The question is at which share of Cu replaced by Pd the lattice parameter a of Be2Cu (cubic Laves) reaches 6.0463 Å, within 0.0050 Å. I answer it with PBE calculations in VASP 6.6.1. I can run the calculations only at the following settings: 0, 6.25, 12.5 and 25 %.

I start at 0 %. The result is 6.0027 Å. I began at the extreme setting of the range. That result fell short of the target, which leaves only the settings on one side. With 6.25 % I get 6.0179 Å.

From a straight line through the last two results, I expect the target near 17.9 %. At 12.5 %, the nearest setting I can use, the result is 6.0345 Å. The last change was correct in direction but insufficient. The run at 25 % gives 6.0613 Å. Result of the search: no setting qualifies. The target of 6.0463 Å sits between the values from 12.5 % and 25 %, two neighbouring settings, and both miss the tolerance. The best I have is 12.5 %, at 6.0345 Å. A straight line through both results crosses 6.0463 Å at about 18.0 %.

The following table records each of the runs above, in the order in which they were made.

```
share replaced (%)   a (Å)
0                   6.0027
6.25                6.0179
12.5                6.0345
25                  6.0613
```